Goal: the biaxial strain in the (001) plane at which the mean nearest-neighbour distance of NiPdGe2 (P2_1/m) reaches 2.4230 Å, within 0.0005 Å. Calculations use PBE in VASP. Calculations can be done for -1, -0.5, 0, +0.5 and +1 % and for no other settings.

The first run is at 0 %. It gives 2.4203 Å. Stretching a crystal usually moves its atoms apart. The value so far is too low. So +1 % is tried next. It gives 2.4258 Å.

The last two points on a straight line give about +0.49 % for the target. The run goes to +0.5 %, the nearest option, and gives 2.4230 Å. This is close enough. The search is complete after three runs.